Calculations with r2SCAN in VASP 6.6.1 are used to identify which of 11 crystals with the antifluorite structure reaches a transverse speed of sound of 1.439 km/s, within 0.100 km/s, by taking the candidates one at a time.

From earlier calculations, we know the volume per atom of each candidate. The values are collected in the table below.

```
candidate	volume per atom (Å³)
Mg2Sn	25.628
Ca2Si	30.689
Sr2Si	37.023
Rb2O	25.733
Mg2Si	21.113
Rh2Sb	17.952
Ba2Si	43.193
K2Se	37.824
Mg2C	13.229
Mg2Cu	20.150
Rb2Se	43.509
```

Since earlier results for crystals with the antifluorite structure show that a larger volume per atom mostly goes with a lower transverse speed of sound, the volume per atom of each candidate serves as a guide in choosing which one to try.

Taking Rh2Sb first, we obtain 2.369 km/s.

That result is too high, so a crystal with a larger volume per atom comes next: Mg2Sn, whose volume per atom is 25.628 Å³. It gives 3.186 km/s.

Mg2Sn brings the value further from the target, contrary to the guide. The volume per atom is therefore not all that counts, and the search continues. Since the value lies above the target, we turn to a crystal with a larger volume per atom, namely K2Se with 37.824 Å³, and obtain 1.939 km/s.

The linear estimate based on the two most recent results is a volume per atom of about 42.714 Å³. Ba2Si comes closest among the remaining crystals, at 43.193 Å³, and gives 1.758 km/s.

Because the last value is too high, the next candidate should have a larger volume per atom. Rb2Se, at 43.509 Å³, is chosen and yields 1.452 km/s.

With that, the search is over, since this crystal matches the target within the tolerance after five runs.